The aim is to find the biaxial strain in the (110) plane at which the density of InSb (zinc blende) reaches 5.80 g/cm³, to within 0.01 g/cm³. Calculations with HISS+SOC in the unnamed plane-wave code are used for this. The available settings are limited to -1, 0, +1 and +2 %.

The search starts at 0 %, which gives 5.72 g/cm³. Because stretching a crystal usually lowers its density, a value that is too low points towards -1 %. That setting yields 5.80 g/cm³. That meets the target of 5.80 g/cm³ within the tolerance, and the search stops after two runs.